# Searching crystals that contain indium for a target band gap

We search 13 crystals that contain indium for a band gap of 1.295 eV, with a tolerance of 0.050 eV, calculating one candidate at a time with revPBE in SIESTA 5.4.2. Before these calculations, all structures were relaxed using PBE.

The mean atomic mass needs no calculation, as it is known for all candidates. It is shown in the table below.

| candidate | structure | mean atomic mass (u) |
|---|---|---|
| Sc2AlIn2N5 | R3m | 41.66 |
| In2CdO4 | spinel | 58.01 |
| InAlSb2 | R3m | 96.33 |
| In8Sb3As2P3 | P3m1 | 95.41 |
| InAgO2 | R3m | 63.67 |
| AlGaInN3 | Cm | 42.26 |
| Ga3In2AsP4 | Imm2 | 63.76 |
| In2Cu3Rh3 | R-3m | 91.13 |
| VInSnC | P3m1 | 74.12 |
| Sc4AlIn2N7 | Imm2 | 38.18 |
| Ga3InSb4 | Pm | 101.38 |
| YScInN3 | P3m1 | 48.45 |
| Sc4InN5 | I4/mmm | 36.47 |

In earlier results for crystals that contain indium, crystals with a higher mean atomic mass have usually had a smaller band gap. The search makes use of this trend.

We start with YScInN3. Its band gap is calculated to be 1.197 eV. This is too low, so the next candidate should have a lower mean atomic mass: AlGaInN3, with 42.26 u. It gives 1.301 eV. As this falls within the tolerance, the search ends with this crystal, after two runs in total.